This part records a search among 12 films with (11-20) faces for a surface energy of 0.9 J/m², within 0.1 J/m². Each candidate was calculated on its own with PBEsol in VASP 6.6.1. The table below lists the mean nearest-neighbour distance of each candidate, taken from earlier calculations.

```
candidate	crystal structure	film	mean nearest-neighbour distance (Å)
MgZnTe2(11-20)	P3m1	6.6 Å	2.633
Y2CoAgSb2(11-20)	R3m	4.6 Å	2.589
NaCrS2(11-20)	R-3m	5.3 Å	2.387
GaAlN2(11-20)	R3m	4.7 Å	1.836
TaNbCN(11-20)	P3m1	9.0 Å	2.118
Al4GaSb2P3(11-20)	R3m	8.1 Å	2.434
RbGdS2(11-20)	R-3m	6.1 Å	2.810
TaP(11-20)	WC type	9.9 Å	2.482
VInC2(11-20)	R3m	8.5 Å	1.922
LiCoO2(11-20)	P6_3mc	7.0 Å	1.869
NaYbS2(11-20)	R-3m	7.7 Å	2.610
HfWCN(11-20)	P3m1	8.9 Å	2.108
```

Among films with (11-20) faces, the earlier calculations mostly pair a larger mean nearest-neighbour distance with a lower surface energy. I applied this rule only to films with (11-20) faces when choosing the next candidate.

I started with Al4GaSb2P3(11-20), whose surface energy came out as 0.6 J/m². The value lies below the target, so I went on to NaCrS2(11-20), whose mean nearest-neighbour distance is smaller (2.387 Å). It gave 0.8 J/m². With this result within the tolerance, the search is over after two runs, and this is the crystal I was after.